Searching among crystals of space group Pm that contain nitrogen for a crystal with a chosen minimum direct gap

Which of 12 crystals of space group Pm that contain nitrogen has a minimum direct gap of 3.977 eV, to within 0.100 eV? The minimum direct gap is calculated for one candidate after another with HSE06 in VASP. The crystal structures used here had been relaxed beforehand with PBEsol. Known values of mean atomic mass for the candidates are collected below.

```
candidate   mean atomic mass (u)
ScGa2InN4                     44
ZnIn6SiN8                     56
Si3GeSn2N8                    36
AlGaIn2N4                     48
YAlIn2N4                      50
Si3Pb3N8                      58
ZnGa6SiN8                     39
AlIn2BN4                      40
YSc4AlN6                      32
YScAl2N4                      30
ZnAl6SiN8                     23
YInN2                         58
```

For crystals of space group Pm that contain nitrogen, earlier results indicate that minimum direct gap mostly falls where mean atomic mass is higher. The search uses this to pick candidates.

1. For the first candidate, ZnGa6SiN8, the minimum direct gap comes out at 3.075 eV.
2. Since the result is too low, YScAl2N4 is chosen next for its lower mean atomic mass of 30 u, and it gives 3.929 eV.

With this result the crystal that was looked for has been found.